Task: determine the share of S replaced by Se for which the mean nearest-neighbour distance of Cu2ZnSnS4 (I-4) equals 2.312 Å to within 0.003 Å, using PBEsol calculations in GPAW 26.7.0. We may carry out runs at 0, 25, 50, 75 and 100 % and at no intermediate or additional settings.

We start at 75 % and obtain 2.347 Å. Since the result exceeds the target and one run gives no direction, we next try 25 % and obtain 2.319 Å. Not far enough yet. Going on to 0 % gives 2.306 Å. So no available setting reaches 2.312 Å within the tolerance: 0 % and 25 % are neighbours whose results lie on either side of it. We settle on 0 %, the closer of the two, with 2.306 Å. By linear interpolation the target corresponds to about 12 %.